Among 13 crystals of four elements, one with a minimum direct gap of 3.1 eV, within 0.1 eV, was sought. Each candidate was calculated in turn with PBE in VASP 6.6.1.

Values of the formation energy from earlier calculations are given below for all candidates.

| candidate | formation energy (eV/atom) |
|---|---|
| Hf2SnPb3O9 (P4/mmm) | -2.16 |
| Ag6TeSCl2 (C2) | -0.20 |
| YScGaN3 (I4mm) | -1.10 |
| LuGaIn2O6 (R3) | -2.12 |
| AlInBN3 (Cm) | -0.45 |
| NaLaSeO (R3m) | -2.14 |
| Si2GeSn3S12 (P1) | -0.34 |
| ZrTiPb2O6 (Fm-3m) | -2.38 |
| ScAl4InN6 (Cm) | -0.93 |
| CsBaI2Cl (P4/mmm) | -1.94 |
| Sc8AlGaN10 (R-3m) | -1.61 |
| ZrHfSn2O8 (Cmm2) | -2.53 |
| HfTi2SnO8 (P2) | -2.80 |

Among crystals of four elements, earlier results had shown that the minimum direct gap was mostly smaller where the formation energy was higher. The candidates were picked with this in mind.

The calculation for Si2GeSn3S12, taken first, gave 1.6 eV. Being too low, the result pointed to a lower formation energy. Sc8AlGaN10 (-1.61 eV/atom) was calculated next and gave 1.1 eV. With Sc8AlGaN10, the result moved away from the target despite its formation energy. The rule of thumb did not hold here, and the search went on. Since the value fell short of the target, HfTi2SnO8, with its lower formation energy of -2.80 eV/atom, was taken next, giving 3.1 eV. Its result matched 3.1 eV within the tolerance, which made it the crystal looked for.